## CaZrI2O2 (P4mm): lattice parameter a as controlled by pressure

Target: a lattice parameter a of 3.801 Å ± 0.002 Å for CaZrI2O2 (P4mm). The setting varied is pressure, and each run is a MACE-MPA-0+D3(BJ) calculation in MACE 0.3.16. The available settings are limited to 0, 0.5, 1 and 2 GPa.

Run 1 is at 0 GPa and gives 3.810 Å.

The value so far is too high. Since pressure usually shortens the lattice parameters, the next run used 1 GPa, which gave 3.794 Å.

A straight line through the last two runs reaches the target at about 0.56 GPa. The nearest available setting is 0.5 GPa, which gives 3.802 Å.

As this is close enough to the target of 3.801 Å, no further runs were needed.